### A target band gap: choosing among crystals that contain indium

Suppose we need a band gap of 1.4 eV, within 0.1 eV, and have 11 crystals that contain indium to choose from. Using evGW0@r2SCAN in VASP 6.6.1, we calculate the band gap of one candidate after another. The crystal structures were relaxed beforehand with another method, r2SCAN.

The mean atomic mass of every candidate is already known:

```
candidate           mean atomic mass (u)
LaYIn2O6 (P4/mmm)                     55
InGaZnO4 (R3m)                        45
ScIn3C3 (P6_3/mmc)                    61
Sc2In2As3F3 (C2)                      60
AlInBAs3 (Cm)                         63
LiInS2 (I-42d)                        46
Sc2AlInN4 (C2/m)                      36
In3As2P (I-4m2)                       88
Ga3In2As5 (Imm2)                      81
In2TeSe (Fmmm)                       109
Sc2In2P3F3 (C2)                       47
```

Among crystals that contain indium, a higher mean atomic mass mostly goes with a smaller band gap, according to earlier results. This helps us choose.

Candidate one is ScIn3C3, and its band gap is 0.9 eV. Since the value is too low, the next candidate has a lower mean atomic mass: Sc2In2P3F3 with 47 u, giving 1.4 eV. That is close enough to the target of 1.4 eV, so this crystal is the answer.